The aim is to find the strain along [0001] under uniaxial stress at which Zr2HfNbN4 (R3m) has a volume per atom of 11.72 Å³, within 0.01 Å³. Each run is an r2SCAN calculation in VASP. Calculations are limited to -1.5, -0.75, 0, +0.75 and +1.5 %.

Starting at -0.75 % gives 11.62 Å³. Stretching a crystal usually gives it more volume. With the value too low, +0.75 % is the next setting, and it yields 11.69 Å³.

From the last two runs, a linear estimate gives roughly +1.39 %. The closest setting that can be used is +1.5 %. It yields 11.72 Å³. That meets the target of 11.72 Å³. Search complete.